To find which of 14 crystals that contain selenium reaches a minimum direct gap of 1.69 eV to within 0.10 eV, candidates were calculated in turn using LAK as implemented in VASP 6.6.1.

Values of the formation energy from earlier calculations are available for all candidates and are given in the table.

| candidate | formation energy (eV/atom) |
|---|---|
| ZnCdSeS (Pmm2) | -0.9251 |
| InAgSeS (I2_12_12_1) | -0.6710 |
| NaAsSe2 (R3m) | -0.4679 |
| Zn2SeS (P-4m2) | -1.0056 |
| MgZnTeSe (Pmm2) | -0.9422 |
| BiPSe4 (Cmcm) | -0.1064 |
| GaAgSeS (I2_12_12_1) | -0.6730 |
| Mg3CdSeS3 (Amm2) | -1.4407 |
| BeSeO4 (I-4) | -1.4835 |
| RbSe3Br (R3m) | -0.4972 |
| K3NaSe2O8 (P-3m1) | -1.6191 |
| LiTaCu2Se4 (P-42m) | -0.8198 |
| Zn2SeO (P-4m2) | -1.2082 |
| MgCdSeS (Pmm2) | -1.2160 |

For crystals that contain selenium, earlier calculations indicate that the minimum direct gap is mostly smaller where the formation energy is higher. The search made use of this.

The first candidate is GaAgSeS, whose minimum direct gap comes out as 1.52 eV.

The value being too low, the search turns to ZnCdSeS, which has a lower formation energy (-0.9251 eV/atom). Its calculated value is 1.70 eV.

Its result meets the target of 1.69 eV within the tolerance, which identifies it as the crystal sought.